Biaxial strain in the (10-10) plane required for a given volume per atom of AlN (wurtzite)

The objective is a volume per atom of 10.375 Å³ for AlN (wurtzite), to within 0.010 Å³, by adjusting the biaxial strain in the (10-10) plane. Each run is an MEAM calculation in LAMMPS. Calculations are available only at the following settings: -0.8, 0, +0.8 and +1.6 %.

The search begins at 0 %, which gives 10.440 Å³.

With the result too high, the next setting is chosen on the side indicated by physics: stretching a crystal usually gives it more volume. The run at -0.8 % returns 10.371 Å³.

The result is close enough to the target, and the search stops after two runs.